## Tuning the volume per atom of Lu2FeCoC2 (Pmmm) by biaxial strain in the (100) plane

I searched for the biaxial strain in the (100) plane that gave Lu2FeCoC2 (Pmmm) a volume per atom of 14.1 Å³ within 0.1 Å³, calculating each setting with PBEsol in the unnamed plane-wave code. The set of settings open to calculation was -1.2, 0, +1.2 and +2.4 %, and nothing else.

I started at 0 %, which gave 13.8 Å³. Since stretching a crystal usually gives it more volume and the current value was too low, the next run went to +2.4 %. That run gave 14.4 Å³.

Drawing a straight line through the last two results put the target at roughly +1.2 %, so I ran the closest available setting, +1.2 %. It gave 14.1 Å³. The result was within the tolerance, which ended the search after three runs.

Below is the full list of runs, in the same order as they were made.

```
strain (%),volume per atom (Å³)
0,13.8
2.4,14.4
1.2,14.1
```